## Search over share of Y replaced by In for a prescribed formation energy of Y3AlO6 (R3)

This search determines the share of Y replaced by In that brings the formation energy of Y3AlO6 (R3) to -2.01 eV/atom, within 0.07 eV/atom. Calculations use PBEsol and are performed in VASP. Runs are available only at the following settings: 0, 33.3, 66.7 and 100 %.

First run: setting 66.7 %, result -2.47 eV/atom. Since the value falls short of the target and a single point gives no slope, a run at 0 % follows. Result: -3.45 eV/atom. A straight line through the last two runs reaches the target at about 98 %. The nearest available setting is 100 %, which gives -1.99 eV/atom. The tolerance is met. No further runs are made.

Summary of all runs, in the order carried out:

```
share replaced (%)  formation energy (eV/atom)
66.7                                     -2.47
0                                        -3.45
100                                      -1.99
```